For HfC (rock salt), the share of Hf replaced by Nb is sought that gives a mean nearest-neighbour distance of 2.2886 Å to within 0.0040 Å. Each setting is evaluated with PBEsol in VASP 6.6.1. Runs can be carried out at 0, 25, 50, 75 and 100 %, and at no other settings.

At 0 %, the initial calculation yields 2.3025 Å. Because the opening run at the extreme end of the range already produced a value above the target, the search could move in one direction only. At 25 % the result was 2.2808 Å. The target 2.2886 Å falls between the results for 0 % and 25 %, which are adjacent settings. Both miss the tolerance. Closest: 25 %, at 2.2808 Å. A straight line between the two results crosses the target near 16 %.